Searching among crystals of three elements for a given mean nearest-neighbour distance

We look for a mean nearest-neighbour distance of 2.51 Å, within 0.04 Å, among 12 crystals of three elements. The candidates are calculated one after the other with PBE, run in GPAW 26.7.0. We start from what is known. The following table lists the mean atomic mass of each candidate.

<table>
<tr><th>candidate</th><th>mean atomic mass (u)</th></tr>
<tr><td>Na3Li3As2 (P3m1)</td><td>30</td></tr>
<tr><td>Hf3GeO8 (P-4m2)</td><td>61</td></tr>
<tr><td>SiSnC2 (P3m1)</td><td>43</td></tr>
<tr><td>Ni2SbAs (P-6m2)</td><td>79</td></tr>
<tr><td>AlInBi2 (Pmmm)</td><td>140</td></tr>
<tr><td>HfSnO4 (P2_1/m)</td><td>60</td></tr>
<tr><td>MnFeSn4 (I422)</td><td>98</td></tr>
<tr><td>CsPbF3 (I4/mcm)</td><td>79</td></tr>
<tr><td>MnCdTe2 (P4/mmm)</td><td>106</td></tr>
<tr><td>Re2SbS2 (P2_1/m)</td><td>112</td></tr>
<tr><td>CaCo4O8 (R-3m)</td><td>31</td></tr>
<tr><td>Zn2SeS (P-6m2)</td><td>60</td></tr>
</table>

In earlier results for crystals of three elements, crystals with a higher mean atomic mass mostly show a larger mean nearest-neighbour distance. The choice of candidate follows this trend.

We start the search with HfSnO4 and obtain 2.06 Å.

We are below the target, so the next crystal should have a higher mean atomic mass. MnFeSn4 fits, with 98 u, and gives 2.77 Å.

The value is above the target. We therefore choose Ni2SbAs, which has a lower mean atomic mass of 79 u, and obtain 2.49 Å.

The result lies within the tolerance, so we have found the crystal we wanted after three runs.